## Screening crystals of the CsCl type for a specified maximum atomic spin moment

The question considered is which of 12 crystals of the CsCl type reaches a maximum atomic spin moment of 2.2 μB, with a tolerance of 0.1 μB. The maximum atomic spin moment is computed candidate by candidate, with LDA in FLEUR. The crystal structures were relaxed beforehand with PBEsol. Values of density of states near the Fermi level from earlier calculations are available for all candidates and are shown here.

```
candidate  DOS within 0.2 eV of the Fermi level (states/eV per atom)
RuRe                                                           1.860
MnFe                                                           1.263
TmCd                                                           5.535
MnCo                                                           1.064
CoPt                                                           1.913
VFe                                                            1.508
ZnFe                                                           1.003
CoPd                                                           1.696
FeRu                                                           1.297
FeNi                                                           1.639
NiPd                                                           1.740
MgMn                                                           0.882
```

For crystals of the CsCl type, earlier results indicate that density of states near the Fermi level and maximum atomic spin moment mostly move in opposite directions. Candidates with a higher density of states near the Fermi level are therefore expected to have a smaller maximum atomic spin moment. TmCd is taken first. Its maximum atomic spin moment comes out as 1.2 μB. This result is too low. A crystal with a lower density of states near the Fermi level is therefore next. This is CoPt, with a density of states near the Fermi level of 1.913 states/eV per atom. It gives 1.8 μB. Since the result is below target, VFe is chosen for its lower density of states near the Fermi level of 1.508 states/eV per atom. It gives 0.7 μB. Contrary to the tendency assumed, VFe gives a result further from the target. Other factors besides the density of states near the Fermi level evidently play a part. Since the result is below target, MgMn is chosen for its lower density of states near the Fermi level of 0.882 states/eV per atom. It gives 3.1 μB. On a straight line through the last two points, the target corresponds to a density of states near the Fermi level of approximately 1.117 states/eV per atom. The nearest remaining crystal, MnCo (1.064 states/eV per atom), gives 2.5 μB. The value is above the target. Next comes a crystal with a higher density of states near the Fermi level: FeRu, at 1.297 states/eV per atom. Its result is 2.2 μB. The search therefore ends with this crystal, having required six runs in total.